# Setting the volume per atom of ScInN2 (R-3m) by varying the biaxial strain in the (10-10) plane

At which biaxial strain in the (10-10) plane does the volume per atom of ScInN2 (R-3m) come to 12.00 Å³, within 0.03 Å³? This is determined with MACE-MPA-0 in MACE. Calculations are available for -2, -1, 0, +1 and +2 % only.

A first run at -2 % gives 11.84 Å³. The result is too low, and stretching a crystal usually gives it more volume. The next setting is therefore -1 %, for which 12.00 Å³ is obtained. With 12.00 Å³ at -1 %, the target is reached, and the search is completed after two runs.